Using r2SCAN in the unnamed plane-wave code, we calculated the bulk modulus of one candidate at a time, looking among 11 crystals that contain zinc for a value of 162.5 GPa within 3.0 GPa. The table below lists the formation energy of each candidate, taken from earlier calculations.

| candidate | formation energy (eV/atom) |
|---|---|
| ZnAg2SnS4 (Pmn2_1) | -0.51 |
| ZnCdO2 (R3m) | -1.34 |
| ZnGeSb2 (I-42d) | -0.05 |
| ZnCdSeS (Pmm2) | -0.83 |
| HfZn2 (cubic Laves) | -0.25 |
| ZnAlSeN (R3m) | -0.71 |
| Zn2SeS (P-4m2) | -0.91 |
| Mn2ZnO6 (P-31m) | -1.57 |
| Zn3CdTe2Se2 (Fmm2) | -0.67 |
| La4Mg3Zn (Im-3m) | -0.16 |
| ZnCu2PbSe2S2 (Fmm2) | -0.45 |

The choice was guided by earlier results for crystals that contain zinc: among them, a higher formation energy mostly came with a lower bulk modulus. Starting with ZnAlSeN, we found a bulk modulus of 113.7 GPa. Since the value was below the target, the search moved to a lower formation energy with Mn2ZnO6, at -1.57 eV/atom, which gave 164.0 GPa. With the value inside the tolerance around the target of 162.5 GPa, this crystal was the answer, found after two runs.